Which of 8 crystals that contain hydrogen has a net spin moment per atom of 0.41 μB, within 0.04 μB? The net spin moment per atom is calculated for one candidate at a time with r2SCAN in VASP. The crystal structures used here were relaxed beforehand with PBE. For each candidate, the density of states near the Fermi level is already known from previous calculations and is listed below.

```
candidate,structure,DOS within 0.2 eV of the Fermi level (states/eV per atom)
VHI,P6_3/mmc,0.8
BaLiTiH6,F-43m,0.7
Cr2HF,P-4m2,0.9
TiFeH2,Pmma,0.3
FeHI,P6_3/mmc,1.2
LiTiPbH6,F-43m,0.4
TiHI,P6_3/mmc,0.9
Ni4HCl,P2/m,0.8
```

Previous results for crystals that contain hydrogen point to a common trend, in which candidates with a higher density of states near the Fermi level mostly have a larger net spin moment per atom. This trend is used to pick the next candidate.

For the first candidate, TiHI, the calculation gives 0.67 μB. The last result exceeds the target, so Ni4HCl is calculated next, with a lower density of states near the Fermi level of 0.8 states/eV per atom. It gives 0.43 μB. This value matches 0.41 μB within the tolerance, so this crystal is the one that was looked for.